At which strain along [010] under uniaxial stress does the uniaxial stress of Ni2SiGe (P2_1/m) come to 0.78 GPa, within 0.07 GPa? Calculations with SevenNet-0 in SevenNet 0.13.0 answer this. Runs are possible at -2, -1, +1 and +2 % only.

The first run, at -2 %, gives -0.62 GPa.

The current value is too low. It is known that more stretching needs more tensile stress. This points the search to -1 %, and the run there gives -0.35 GPa.

By a linear estimate from the last two runs, the target lies at about +3.2 %. At the nearest setting, +2 %, the result is 0.81 GPa.

This meets the target of 0.78 GPa within the tolerance, so no further run follows.